At which strain along [0001] under uniaxial stress does the uniaxial stress of CoNi2Si6 (P-3m1) reach 4.5 GPa, within 0.5 GPa? Calculations with PBEsol in VASP answer this. The calculations are limited to -2.4, -1.2, +1.2 and +2.4 %.

Starting at -2.4 %, we obtain -8.1 GPa. With the value too low and given that more stretching needs more tensile stress, the search continues at +1.2 %: 3.2 GPa.

The last step went the right way but not far enough, so the next run is at +2.4 %. It gives 5.6 GPa. Neither +1.2 % nor +2.4 %, which are neighbours among the available settings, gives a result within tolerance, although 4.5 GPa lies between the two. The nearest result is 5.6 GPa, from +2.4 %. Interpolating linearly gives about +1.9 %.